On the shear strain between [001] and [110] required for a prescribed band gap of TiS2 (Fd-3m)

We determine the shear strain between [001] and [110] at which the band gap of TiS2 (Fd-3m) reaches 0.247 eV to within 0.005 eV, using GFN1-xTB calculations performed with tblite 0.8.0. The available runs are restricted to settings of 0, +1.12, +2.25 and +3.38 %.

The first run, at 0 %, gives 0.273 eV.

A result that is too high at the outermost setting leaves only one direction open. The subsequent run therefore used +2.25 %, for which the value was 0.214 eV.

The straight line through the preceding two runs meets the target at roughly +1.0 %. At the nearest available setting, +1.12 %, the result is 0.245 eV.

This meets the target: at +1.12 %, the value is 0.245 eV, after three runs in total.